We look for a crystal with a maximum zone-centre phonon frequency without LO shift of 328 cm⁻¹, allowing 6 cm⁻¹, among 11 crystals of two elements. One candidate at a time is calculated with vdW-DF-C09 in SIESTA 5.4.2. Values of the volume per atom for all candidates, known from earlier calculations, are given here.

```
candidate          volume per atom (Å³)
MgAg (CsCl type)                 17.767
TiGe (NiAs type)                 17.672
GaN (wurtzite)                   11.597
NbTe2 (CdI2 type)                26.328
In2Cu (I4/mcm)                   19.517
InAg (CsCl type)                 20.371
InTe (I4/mcm)                    31.569
TiSn (NiAs type)                 21.888
PtSe2 (CdI2 type)                20.529
Al2Cu (I4/mcm)                   14.762
CrBr2 (rutile)                   24.462
```

To choose among the candidates, we use what earlier results for crystals of two elements show: a larger volume per atom mostly comes with a lower maximum zone-centre phonon frequency without LO shift.

The first calculation, for MgAg, gives a maximum zone-centre phonon frequency without LO shift of 232 cm⁻¹. Because this is too low, we try Al2Cu, which has a smaller volume per atom (14.762 Å³), and obtain 326 cm⁻¹. The search ends with this crystal, after two runs.